I ran HSE06 in VASP 6.6.1 to find the strain along [1-100] under uniaxial stress at which SiC (P3m1) reaches a volume per atom of 10.12 Å³. The tolerance was 0.01 Å³. The runs are limited to -2, -1, 0, +1 and +2 %.

I started at 0 %. That gives 10.26 Å³. The current value is too high. The relevant fact here is that stretching a crystal usually gives it more volume. Following it, the next setting is -2 %. That run gives 10.12 Å³. This is close enough to 10.12 Å³. The search ends after two runs.